The question is which of 11 crystals that contain gallium has a minimum direct gap within 0.07 eV of 5.06 eV. PBEsol+D3(BJ) calculations in GPAW are done for one candidate at a time. The calculations used crystal structures relaxed with PBE+D3(BJ). The mean atomic mass of each candidate is already known and is listed below.

<table>
<tr><th>candidate</th><th>mean atomic mass (u)</th></tr>
<tr><td>Ga4TeSe2S (P3m1)</td><td>74.56</td></tr>
<tr><td>GaIn3Se4 (Cm)</td><td>91.26</td></tr>
<tr><td>GaAlN2 (P-6m2)</td><td>31.18</td></tr>
<tr><td>Al2Ga3B3N8 (Pmm2)</td><td>25.48</td></tr>
<tr><td>GaN (zinc blende)</td><td>41.87</td></tr>
<tr><td>Ga6In2Se5S3 (P3m1)</td><td>71.19</td></tr>
<tr><td>GaIn3Se2S2 (P3m1)</td><td>79.53</td></tr>
<tr><td>GaIn3TeSe3 (P3m1)</td><td>97.34</td></tr>
<tr><td>AlGaIn2Se3S (P3m1)</td><td>74.41</td></tr>
<tr><td>Ga4Se3S (Pm)</td><td>68.48</td></tr>
<tr><td>GaH4NF4 (I4/mcm)</td><td>16.38</td></tr>
</table>

For crystals that contain gallium, earlier results indicate that the minimum direct gap is mostly smaller when the mean atomic mass is higher. This rule guided the next choice.

1. Al2Ga3B3N8 is calculated first. Its minimum direct gap is 1.89 eV.
2. Too low a value calls for a lower mean atomic mass. The next candidate, GaH4NF4 with 16.38 u, gives 5.09 eV.

This is the crystal being searched for, and the search ends after two runs.